A series of PBE calculations with Quantum ESPRESSO 7.5 was used to identify the biaxial strain in the (001) plane at which the band gap of BaTiO3 (cubic perovskite) comes to 1.69 eV, within 0.01 eV. Calculations are available only at the following settings: 0, +1, +2 and +3 %.

An initial calculation at 0 % yields 1.76 eV. A value above the target at the limiting setting restricted the search to the settings on the opposite side. Accordingly, +2 % was chosen for the second run, and it gave 1.64 eV. Drawing a straight line through the two most recent runs gives an estimate of about +1.2 %. The nearest setting available is +1 %, which yields 1.70 eV. With the target of 1.69 eV reproduced within the tolerance, the search is complete.